The task: find the pressure at which ZnO (P4_2/mnm) has a minimum direct gap of 0.972 eV, to within 0.005 eV. Each run is a PBE calculation in Quantum ESPRESSO. The structures themselves were relaxed with PBEsol, not with the method used for the values. Keep in mind that runs can be done at 0, 1.5, 3, 4.5 and 6 GPa and nowhere in between.

A first run at 0 GPa gives 0.900 eV.

The first result, taken at an end of the range, was too low. That leaves settings on one side only, so we go on with 3 GPa, which yields 0.945 eV.

Draw a straight line through the last two results: it hits the target near 4.8 GPa. The nearest setting we can use is 4.5 GPa, and it gives 0.969 eV.

That is close enough to 0.972 eV, so we stop.